Here there are 11 lead-doped crystals, and the goal is the one whose substitution energy comes to 1.077 eV, within 0.060 eV. Each candidate is calculated separately with r2SCAN+D3(BJ), using VASP 6.6.1. Each candidate's distance to the site's neighbours is already known from earlier calculations, and the table below lists them:

```
candidate  crystal structure                      defect  mean distance to neighbours (Å)
Sb2S3                   C2/m  Pb-doped, cell of 30 atoms                            2.751
BiSbTe2S                 R3m  Pb-doped, cell of 35 atoms                            3.067
BiSBr                   Pnma  Pb-doped, cell of 24 atoms                            2.887
PtSe2              CdI2 type  Pb-doped, cell of 27 atoms                            2.752
Bi2BrClO2               P4mm  Pb-doped, cell of 24 atoms                            2.387
SbBr3                    R-3  Pb-doped, cell of 32 atoms                            3.018
GaIn3Se4                P3m1  Pb-doped, cell of 32 atoms                            2.844
BiSI                    Pnma  Pb-doped, cell of 24 atoms                            2.828
Ga4TeSe2S               P3m1  Pb-doped, cell of 32 atoms                            2.713
ScAlSe3                 P3m1  Pb-doped, cell of 35 atoms                            2.827
In2TeSe               P6_3mc  Pb-doped, cell of 32 atoms                            2.969
```

Among earlier results for lead-doped crystals, those with a larger distance to the site's neighbours mostly have a lower substitution energy, so that is what guides the choice here.

We start with Pb-doped SbBr3, and its substitution energy comes out as 0.039 eV.

Since that is too low, Pb-doped PtSe2, with a smaller distance to the site's neighbours of 2.752 Å, is next. Result: 1.101 eV.

This is the one we wanted, and the search ends after two runs.